This record addresses the following question: which of 11 crystals of space group Pm has a minimum direct gap of 1.91 eV, within 0.08 eV? The minimum direct gap is calculated for one candidate at a time with PBEsol in CP2K 2026.2. The crystal structures were relaxed beforehand with PBE.

The mean atomic mass of each candidate is already known and is listed below.

| candidate | mean atomic mass (u) |
|---|---|
| HfSi2GeO8 | 36.27 |
| Ta3NbO10 | 56.84 |
| Si2GeN4 | 26.40 |
| HfSi5N8 | 30.78 |
| Li5In3O4 | 36.93 |
| Ge5SnN8 | 42.42 |
| Si3Ge2SnN8 | 32.88 |
| WSnO5 | 54.65 |
| ZrSi2GeO8 | 29.00 |
| Si4GeSnN8 | 29.70 |
| Ta3VO10 | 53.84 |

For crystals of space group Pm, earlier results indicate that mean atomic mass and minimum direct gap mostly move in opposite directions. Candidates with a higher mean atomic mass are therefore expected to have a smaller minimum direct gap.

HfSi5N8 is taken first. Its minimum direct gap comes out as 2.87 eV. To bring the result down, a crystal with a higher mean atomic mass is chosen, namely Li5In3O4 at 36.93 u, and it yields 0.82 eV. A linear estimate from the last two results places the target near a mean atomic mass of 33.66 u. The closest remaining candidate is Si3Ge2SnN8, at 32.88 u, which yields 2.42 eV. A straight line through the last two results puts the target at a mean atomic mass of about 34.17 u. Of the remaining candidates, HfSi2GeO8 comes nearest (36.27 u) and gives 1.88 eV. This crystal is the one that was sought, and the search ends here.